Screening crystals of three elements by volume per atom

Here, 11 crystals of three elements are candidates. One of them should have a volume per atom of 11.382 Å³, within 0.600 Å³. The candidates are calculated one by one with r2SCAN, using VASP 6.6.1. The table below gives the known mean atomic mass of every candidate.

| candidate | structure | mean atomic mass (u) |
|---|---|---|
| Ta3NbO10 | P1 | 57 |
| Mg3ZnS4 | P3m1 | 33 |
| ZrHf2N2 | R3m | 95 |
| W3S7O2 | Cmmm | 67 |
| Al2PN | P-3m1 | 25 |
| Ca3V2O8 | C2/m | 27 |
| HgZnTe2 | R3m | 130 |
| ScAlN2 | C2/m | 25 |
| Zr3V2N5 | Immm | 45 |
| Zn2AlPd | F-43m | 66 |
| NbSiO4 | I4_1md | 31 |

Among crystals of three elements, a higher mean atomic mass has mostly been found together with a larger volume per atom. The choice of candidates is guided by this.

For W3S7O2, taken first, a volume per atom of 24.664 Å³ is found. This is too high. So a crystal with a lower mean atomic mass is taken next: Al2PN, with 25 u. It gives 11.587 Å³. The crystal sought has therefore been found.